# Searching crystals that contain gallium for a given maximum zone-centre phonon frequency without LO shift

Which of 12 crystals that contain gallium has a maximum zone-centre phonon frequency without LO shift of 623.0 cm⁻¹, within 20.0 cm⁻¹? This is answered by calculating the maximum zone-centre phonon frequency without LO shift of one candidate at a time, with r2SCAN in VASP. The following table collects the volume per atom of the candidates, as found in earlier calculations.

| candidate | structure | volume per atom (Å³) |
|---|---|---|
| Cr3GaO | Pm-3m | 11.084 |
| ScAl2GaN4 | P-42m | 11.654 |
| GaAuO2 | P6_3/mmc | 12.091 |
| GaIn3N4 | Pm | 14.513 |
| GaBN2 | P-4m2 | 8.426 |
| Al2Ga2SbP3 | Pm | 22.294 |
| GaAs | R-3m | 23.120 |
| Sc4GaN5 | I4/m | 11.123 |
| ScGa5N6 | P-4m2 | 11.929 |
| VGa2 | P6/mmm | 14.309 |
| Ga3SbAs2 | Imm2 | 24.661 |
| Al5GaSb6 | P-4m2 | 29.444 |

Within crystals that contain gallium, previous results show an opposite trend between the two properties: as the volume per atom increases, the maximum zone-centre phonon frequency without LO shift mostly decreases. The next candidate is chosen with this in mind.

The search begins with ScAl2GaN4, which gives 717.9 cm⁻¹. Too high, so the next choice is GaIn3N4, whose volume per atom is larger (14.513 Å³). The result is 624.1 cm⁻¹. At 624.1 cm⁻¹, the value for GaIn3N4 is close enough to 623.0 cm⁻¹, and the search stops after two runs.